The task is to find, among 11 crystals of space group P3m1 that contain nitrogen, a crystal with a density of 6.2 g/cm³ to within 0.3 g/cm³. Each candidate is calculated in turn with optB88-vdW in VASP. The mean atomic mass is already known for every candidate and is listed in the table below.

```
candidate  mean atomic mass (u)
YScAlN3                    33.8
Ga2AsN                     57.1
Ga2PN                      46.1
YScGaN3                    40.9
TaMoN2                     76.2
Al2InAsN2                  45.3
TaWN2                      98.2
WMoN2                      77.0
YScInN3                    48.5
Nb2CN                      53.0
Ga2SbN                     68.8
```

Among crystals of space group P3m1 that contain nitrogen, a higher mean atomic mass has mostly gone with a higher density in earlier results, which helped direct the search.

The search starts with TaMoN2, for which the density is 10.0 g/cm³. This is too high, so a crystal with a lower mean atomic mass comes next: Nb2CN, whose mean atomic mass is 53.0 u. It gives 6.3 g/cm³. The search thus ends with this crystal as the one that was sought.